At what strain along [100] under uniaxial stress does the minimum direct gap of CdHg2Te3 (C2) reach 1.40 eV, within 0.01 eV? To be settled by HSE06@PBE calculations in GPAW. These calculations use geometries relaxed earlier with PBE. We are restricted to -1.5, 0, +1.5 and +3 %. Any other setting cannot be run.

Starting at +1.5 % gives 1.36 eV. Too low so far, and one run does not show which way to move. Second run at -1.5 %: 1.43 eV. Drawing a straight line through the last two points puts the target near -0.2 %. The closest setting on offer is 0 %. Result: 1.40 eV. Inside the tolerance, so search finished. Total: three runs.

Summary of the runs above, earliest first.

```
strain (%)  minimum direct gap (eV)
1.5                            1.36
-1.5                           1.43
0                              1.40
```